## Determination of the biaxial strain in the (001) plane at which GeS2 (Ibam) attains a given effective hole mass

At what biaxial strain in the (001) plane does the effective hole mass of GeS2 (Ibam) come to 1.722 mₑ? A result within 0.020 mₑ is accepted, and each run is made with r2SCAN+D3(BJ) in VASP. It is assumed that runs are possible at -2.4, -1.2, 0, +1.2 and +2.4 % and at no other settings.

First, the calculation is carried out at 0 %. The result is 1.852 mₑ. This is too high, and from a single run the direction of the next step cannot be known. A second run is therefore made at +2.4 %, giving 2.103 mₑ. Drawing a straight line through the two most recent results places the target at about -1.2 %. The calculation is carried out at -1.2 %, the setting closest to this, giving 1.729 mₑ. Since this lies within the tolerance, no further run is needed.